**Finding the strain along [100] under uniaxial stress that gives MgZnCdO3 (Imm2) a chosen minimum direct gap**

For MgZnCdO3 (Imm2), the question is which strain along [100] under uniaxial stress gives a minimum direct gap of 0.80 eV within 0.01 eV. It is answered with AM05 calculations, run in Quantum ESPRESSO. The crystal structures had been relaxed with PBE before these calculations. Runs are possible at -3, -1.5, 0, +1.5 and +3 %, and not at any setting in between.

The result of the first run, at 0 %, is 0.75 eV. This is too low. With only one run, the direction is not yet known, so a second run is made at +1.5 %. It gives 0.78 eV.

Following a straight line through the last two runs, the target lies near +2.5 %. The next run uses +3 %, the nearest setting, and gives 0.80 eV. This is within the tolerance of the target, so the search ends after three runs.